## Finding the biaxial strain in the (001) plane that gives ScAs (rock salt) a desired basal-plane product of resistivity and mean free path

This section seeks the biaxial strain in the (001) plane at which ScAs (rock salt) attains a basal-plane product of resistivity and mean free path of 47.0 ×10⁻¹⁶ Ω m², to within 0.8 ×10⁻¹⁶ Ω m², using r2SCAN as implemented in the unnamed code. Calculations are available only at -2.4, -1.2, +1.2 and +2.4 %, so the answer can be given only in terms of these settings.

The first run, at +1.2 %, gives 57.9 ×10⁻¹⁶ Ω m².
Since the result is too high and the direction of change is not yet known, a second run is carried out at −2.4 %, which yields 46.8 ×10⁻¹⁶ Ω m².
With this value inside the tolerance, the search is complete, having taken two runs in total.